For CaO (rock salt), the aim is to find the pressure at which the lattice parameter a becomes 4.568 Å, within 0.008 Å. This was done with LDA, using CP2K. Keep in mind that we can run it at 0, 4, 8, 12 and 16 GPa, and at no other setting.

The first setting tried was 0 GPa, and it gave 4.732 Å.
Up to now the value is too high. It is known that pressure usually shortens the lattice parameters. Following that, the search moves on to 8 GPa, where the result is 4.642 Å.
Drawing a straight line through the last two results puts the target at roughly 14.6 GPa. The closest setting I could use was 16 GPa, and it gave 4.571 Å.
That meets the target within the tolerance, so there was no need to go further. In all, the search used three runs.